**Finding the biaxial strain in the (0001) plane that gives Zn2GeSnO6 (R3) a target mean nearest-neighbour distance**

Goal: the biaxial strain in the (0001) plane at which Zn2GeSnO6 (R3) has a mean nearest-neighbour distance of 1.979 Å, within 0.001 Å. Calculations with PBE in the unnamed code. Only -1.5, -0.75, 0, +0.75 and +1.5 % are available as settings.

First run at 0 %: 1.965 Å.

Stretching a crystal usually moves its atoms apart. With the value too low, this points to +1.5 %, which gives 1.979 Å.

The target of 1.979 Å is met within tolerance, so the search stops here.